A search of crystals of three elements by mean nearest-neighbour distance

Which of 12 crystals of three elements has a mean nearest-neighbour distance of 2.5170 Å, within 0.0300 Å? To find out, I calculated the mean nearest-neighbour distance for one candidate at a time. I used MACE-MPA-0 in MACE. The table below shows the known mean atomic mass of each candidate.

```
candidate  structure  mean atomic mass (u)
AlCo2W        P4/mmm                  82.2
Ti3Al2Ga        P2/m                  44.5
LaNdCo10        Pmmm                  72.7
TiTeO           P3m1                  63.8
GaInBi2         P3m1                 150.6
LaSn2Pb       P4/mmm                 145.9
TiSnO4          Cmmm                  38.4
ZrIn3N4        Pm-3m                  61.5
LaIr3Ge2      P6/mmm                 143.5
TaGaO4          P2/c                  52.4
Li2HfN2        P-3m1                  44.1
Zr2HfO6        P-3m1                  50.8
```

We use a trend to guide the search. For crystals of three elements, earlier results link a higher mean atomic mass to a larger mean nearest-neighbour distance in most cases. First, TiSnO4 is calculated. The result is 1.9986 Å. This result is too low. So the next candidate should have a higher mean atomic mass. I chose AlCo2W, with a mean atomic mass of 82.2 u. It gives 2.4972 Å. The target of 2.5170 Å is met within the tolerance. The search over crystals took two runs.